The strain along [11-20] under uniaxial stress that gives Ga3InSe4 (P3m1) a chosen volume per atom

For Ga3InSe4 (P3m1), the aim is to locate the strain along [11-20] under uniaxial stress at which the volume per atom equals 25.850 Å³ within 0.030 Å³. The runs below were done with PBE+D3(BJ) in the unnamed plane-wave code. Calculations for this entry are available only at -2.4, -1.2, 0, +1.2 and +2.4 %.

Starting at -2.4 %, the calculation gives 25.225 Å³.

The value so far is too low, and since stretching a crystal usually gives it more volume, the next setting to try is 0 %, which gives 25.552 Å³.

By a linear estimate from the last two runs, the target should lie near +2.2 %. Using the closest available setting, +2.4 %, gives 25.846 Å³.

With this the result falls inside the tolerance, so no further runs are needed.